The mean nearest-neighbour distance of Fe2MoB4 (Immm) is to be brought to 1.9579 Å, with a tolerance of 0.0008 Å, by varying the biaxial strain in the (100) plane. All values are obtained from PET-OMat-S calculations in UPET 0.3.1. It is assumed that runs are possible at 0, +0.75, +1.5 and +2.25 % and at no other settings.

At 0 %, the calculation yields 1.9421 Å.

The next setting is fixed by the observation that stretching a crystal usually moves its atoms apart. As the present value is too low, the run is made at +0.75 %. It gives 1.9480 Å.

A straight line through the last two runs reaches the target at about +2.01 %. The nearest available setting is +2.25 %, which gives 1.9580 Å.

The target of 1.9579 Å is thus met within the tolerance, and the search is complete after three runs.

A summary of all runs is given in the following table, arranged in the order in which they were made.

```
strain (%)	mean nearest-neighbour distance (Å)
0	1.9421
0.75	1.9480
2.25	1.9580
```